# Which of the crystals that contain silicon has the wanted Fermi velocity?

The task is to find, among 13 crystals that contain silicon, a crystal whose Fermi velocity is 2.8 ×10⁵ m/s, to within 0.1 ×10⁵ m/s. Each candidate is calculated in turn with vdW-DF-cx in SIESTA 5.4.2. The crystal structures were relaxed beforehand with r2SCAN, a different method from the one used for these values. The following table lists the candidates together with their mean atomic mass, which is already known.

```
candidate  structure  mean atomic mass (u)
TiNbSiC          R3m                 45.22
Ti2SiGe         Immm                 49.11
PdPtSi         I-4m2                109.86
Mo2SiC          R-3m                 58.00
Ta2SiGe         Immm                115.65
V2SiC           R-3m                 35.49
Ta2SiC          R-3m                100.50
TiSiN2          R-3m                 25.99
Zr2SiGe         Immm                 70.79
NbAlSiC          R3m                 40.00
ZrNbSiC          R3m                 56.06
Nb2SiC          R-3m                 56.48
HfNbSiC          R3m                 77.87
```

In earlier results for crystals that contain silicon, the mean atomic mass and the Fermi velocity have mostly risen together, so that a higher mean atomic mass usually means a higher Fermi velocity. We follow this pattern when choosing the next candidate.

For the first candidate, Ta2SiC, the Fermi velocity is 5.2 ×10⁵ m/s. This is too high, so a crystal with a lower mean atomic mass comes next: Ti2SiGe, with 49.11 u. It gives 3.4 ×10⁵ m/s. A linear estimate from the two most recent results suggests a mean atomic mass of roughly 31.98 u. The closest candidate left is V2SiC, at 35.49 u, which yields 2.8 ×10⁵ m/s. With this result the search ends: this crystal is the one that was looked for.